Adjusting strain along [1-100] under uniaxial stress to reach a target uniaxial stress in Si4Ge (R-3m)

For Si4Ge (R-3m), the strain along [1-100] under uniaxial stress is varied until the uniaxial stress comes to 2.08 GPa within 0.20 GPa, with each run calculated by optB88-vdW in CP2K 2026.2. Runs are possible only at the following settings: -1.5, -0.75, +0.75 and +1.5 %.

Starting at −1.5 %, the calculation gives −2.48 GPa. The value so far is too low. Because more stretching needs more tensile stress, the next run uses −0.75 %, which gives −1.28 GPa. Next, +1.5 % is chosen as the setting nearest to +1.35 %, where a straight line through the last two runs meets the target. It gives 2.20 GPa. Here the result falls within the tolerance around the target 2.08 GPa, and the search ends.